Target band gap of AlGa5N6 (Cm): scan over biaxial strain in the (001) plane

At which biaxial strain in the (001) plane does the band gap of AlGa5N6 (Cm) come to 2.222 eV, within 0.007 eV? Runs with PBEsol in VASP 6.6.1 were made to find out. Runs were possible only at the following settings: -3.6, -2.4, -1.2 and 0 %.

The run at -1.2 % came first and gave 2.285 eV. Too high so far. One run alone could not show the direction, and a second was made at -3.6 %, with 2.357 eV.

The last two runs, joined by a straight line, met the target near +0.9 %. The next run used 0 %, as near as was available, and gave 2.225 eV. The value lay within the tolerance, which ended the search.